We seek, among 11 crystals that contain potassium, a crystal whose maximum zone-centre phonon frequency without LO shift is 205.8 cm⁻¹ to within 20.0 cm⁻¹. Each candidate is calculated in turn using MACE-MPA-0 in MACE 0.3.16. The volume per atom of each candidate is known from earlier calculations and is listed below.

```
candidate	volume per atom (Å³)
KMnCuCl6 (P312)	27.3
KHf2BiO6 (I-42m)	13.8
KNbSe3 (R3m)	28.2
K2MgPbO4 (F-43m)	24.1
KNbSO2 (P4mm)	19.5
KLaZnH6 (P3m1)	11.2
KZr2AlO6 (Fm-3m)	14.7
K3Ta2NbS9 (P4/mmm)	23.2
K2TeI6 (Fm-3m)	46.5
KLuSn2O6 (P4/mmm)	13.3
KIO4 (F-43m)	24.0
```

For crystals that contain potassium, earlier results indicate that the maximum zone-centre phonon frequency without LO shift is mostly lower where the volume per atom is larger. The choice of candidates follows this trend.

The first candidate is KIO4. Its maximum zone-centre phonon frequency without LO shift comes out as 796.7 cm⁻¹. This result is too high. A crystal with a larger volume per atom is tried next. That is K2TeI6, with a volume per atom of 46.5 Å³. It gives 152.6 cm⁻¹. The result is below target, so a smaller volume per atom is called for. KNbSe3 has 28.2 Å³ and comes out at 216.9 cm⁻¹. The search therefore ends with this crystal.